At which biaxial strain in the (001) plane does MgZnO2 (P-4m2) have a strain normal to the plane of -1.880 %, within 0.200 %? We answer this question with r2SCAN calculations in the unnamed code. The calculations are possible at -1.5, -0.75, +0.75 and +1.5 % and at no other setting.

The first run, at +1.5 %, gives -2.407 %. The current value is too low, and a crystal that is stretched in a plane usually gets thinner across it. The next setting is therefore -0.75 %. It returns 1.149 %.

The runs at -0.75 % and +1.5 % fall on opposite sides of the target. We try +0.75 % in between and get -1.181 %. The target of -1.880 % lies between the results for +0.75 % and +1.5 %, two neighbouring settings, but neither result falls within the tolerance. The closest is +1.5 %, with -2.407 %. A straight line between the two results reaches the target at about +1.18 %.